Selecting from crystals of space group Pm by density

Goal: among 11 crystals of space group Pm, find one with a density of 5.91 g/cm³ within 0.20 g/cm³. Each candidate is calculated in turn with PBE using GPAW.

For guidance, the known mean atomic mass of each candidate appears in the following table.

| candidate | mean atomic mass (u) |
|---|---|
| In3SbAs2 | 102.7 |
| Al3In3Co2Au2 | 93.7 |
| Pd2Pt2SiGe3 | 106.1 |
| HfNb3Si3Ge | 76.8 |
| NiAg2Sn | 98.3 |
| ZrSi7C8 | 24.0 |
| Al3SbAs2 | 58.8 |
| Zr4PdPt3Si4 | 97.4 |
| Ga3SbAs2 | 80.1 |
| AlIn2Sb2As | 95.8 |
| AlGaIn2N4 | 47.8 |

Earlier results for crystals of space group Pm show that those with a higher mean atomic mass mostly have a higher density. This guides the choice.

With ZrSi7C8 as the starting point, the result is 3.54 g/cm³. Below target, so the search moves to a higher mean atomic mass: AlGaIn2N4 at 47.8 u gives 5.87 g/cm³. The search ends here, after two runs: this crystal meets the target, 5.91 g/cm³.